We search 12 films with (010) faces for an ionisation energy of 5.246 eV, allowing 0.100 eV. The candidates are calculated one after another with PBEsol, using the unnamed code. The table below lists the mean nearest-neighbour distance of every candidate, taken from earlier calculations.

| candidate | crystal structure | film | mean nearest-neighbour distance (Å) |
|---|---|---|---|
| SiGeO4(010) | Cmmm | 6.1 Å | 1.78 |
| ZnGaAgSe3(010) | Cm | 8.0 Å | 2.41 |
| Mg2TaN3(010) | C2/m | 13.9 Å | 2.08 |
| AlIn2Cu3O6(010) | C2/m | 14.2 Å | 1.88 |
| In3AsP2(010) | Imm2 | 6.3 Å | 2.55 |
| SiO2(010) | Pna2_1 | 10.6 Å | 1.60 |
| ZnCd2Hg2S5(010) | Cm | 8.1 Å | 2.40 |
| Ge4Sn2Te3Se3(010) | Cm | 18.8 Å | 2.70 |
| AlGa3P2N2(010) | Cm | 8.8 Å | 2.01 |
| Hg3SeS2(010) | Cm | 19.0 Å | 2.53 |
| Y2Hf2O7(010) | C2/m | 14.1 Å | 2.00 |
| GaIn2AsP2(010) | Cc | 18.5 Å | 2.43 |

Among films with (010) faces, a larger mean nearest-neighbour distance mostly goes with a lower ionisation energy, according to earlier results. We use this to choose the next candidate.

Our first choice is Ge4Sn2Te3Se3(010), and its ionisation energy is 4.490 eV. Since the value is too low, we choose Hg3SeS2(010), whose mean nearest-neighbour distance is smaller, at 2.53 Å. Its result is 5.360 eV. A straight line through the last two results puts the target at a mean nearest-neighbour distance of about 2.55 Å. Among the remaining candidates, In3AsP2(010) comes nearest, with 2.55 Å, and gives 5.029 eV. To summarize the outcome: the wanted crystal should have a mean nearest-neighbour distance between 2.53 Å and 2.55 Å, judging by the results and by the rule used throughout. None of the untried candidates lies there, so the search stops without a match. For reference, the closest value is 5.360 eV, found for Hg3SeS2(010).